The goal is a density of 6.36 g/cm³ for La2MgNi2 (P4/mbm), with a tolerance of 0.01 g/cm³. We vary the biaxial strain in the (001) plane and calculate each case with PET-OMAD-S in UPET. Not every setting can be computed. The runs are limited to -1, 0, +1 and +2 %.

The first run, at 0 %, gives 6.45 g/cm³. Here the result is too high. Since stretching a crystal usually lowers its density, we can tell where to look rather than guess. The next run uses +2 %, and it yields 6.36 g/cm³. That is close enough to 6.36 g/cm³, and we can stop here.